This section seeks the pressure at which Hf2WMoN4 (C2/m) attains a density of 13.62 g/cm³, to within 0.01 g/cm³, using PET-OMAD-S as implemented in UPET 0.3.1. Calculations are available only at 0, 1.5, 3 and 4.5 GPa, so the answer can be given only in terms of these settings.

The first run, at 0 GPa, gives 13.41 g/cm³. The present value is too low. Given that pressure raises the density, the appropriate step is towards 3 GPa, and the run at that setting returned 13.55 g/cm³. A linear estimate from the two latest runs gives about 4.5 GPa for the target, and the nearest available setting, 4.5 GPa, produces 13.62 g/cm³. With this value inside the tolerance, the search is complete, having taken three runs in total.